## Setting the strain normal to the plane of Ir (fcc) through the biaxial strain in the (001) plane

At which biaxial strain in the (001) plane does the strain normal to the plane of Ir (fcc) come to −1.15 %, within 0.20 %? I answered this with calculations using PBEsol in VASP. Only -3, -1.5, +1.5 and +3 % can be used as settings.

A first run at −3 % results in 2.48 %. The value so far is too high. Since a crystal that is stretched in a plane usually gets thinner across it, I moved to +1.5 %, which gave −1.17 %. This is within the tolerance of the target, so I stopped the search here.